We run the unnamed code with r2SCAN on Ga6In2As5N3 (Pm) and change the share of Ga replaced by Al until the lattice parameter c lands on 12.806 Å, within 0.005 Å. The settings we can actually compute are 0, 33.3, 66.7, 83.3 and 100 %, and that is the full list.

The first run, at 66.7 %, gives 12.879 Å.

We need a lower value but can't tell the direction from one run, so we check 83.3 %. It gives 12.820 Å.

We move in the right direction, just not far enough. Next comes 100 %, and it gives 12.808 Å.

We are within the tolerance now, so we can stop. In total it takes three runs.